Among 12 crystals of space group R-3c, we look for one whose minimum direct gap equals 1.7 eV within 0.2 eV. VASP calculates the minimum direct gap at the AM05 level for one candidate at a time. Before these runs, PBEsol relaxes each crystal structure.

The table below lists the known mean atomic mass of each candidate.

```json
[
  {"candidate": "GaBO3", "mean atomic mass (u)": 25.7},
  {"candidate": "LiTaO3", "mean atomic mass (u)": 47.2},
  {"candidate": "GaF3", "mean atomic mass (u)": 31.7},
  {"candidate": "Ga2S3", "mean atomic mass (u)": 47.1},
  {"candidate": "ScAlO3", "mean atomic mass (u)": 24.0},
  {"candidate": "YAlO3", "mean atomic mass (u)": 32.8},
  {"candidate": "ScBO3", "mean atomic mass (u)": 20.8},
  {"candidate": "In2S3", "mean atomic mass (u)": 65.2},
  {"candidate": "Al2S3", "mean atomic mass (u)": 30.0},
  {"candidate": "GaCl3", "mean atomic mass (u)": 44.0},
  {"candidate": "AlBO3", "mean atomic mass (u)": 17.2},
  {"candidate": "GaBr3", "mean atomic mass (u)": 77.4}
]
```

Within crystals of space group R-3c, a higher mean atomic mass mostly means a smaller minimum direct gap, as earlier results show. This trend steers the selection.

1. We start with YAlO3, which gives 5.1 eV.
2. To bring the value down, we pick a crystal with a higher mean atomic mass, In2S3 at 65.2 u. It gives 0.8 eV.
3. Below target. Next comes Ga2S3, with a lower mean atomic mass (47.1 u), and the result is 0.7 eV.
4. The value for Ga2S3 goes the wrong way despite its mean atomic mass. The rule of thumb has limits, and the search carries on. To raise the value, we pick a crystal with a lower mean atomic mass, GaCl3 at 44.0 u. It gives 1.8 eV.

That result matches the target within the tolerance, and this crystal is the one the search looks for.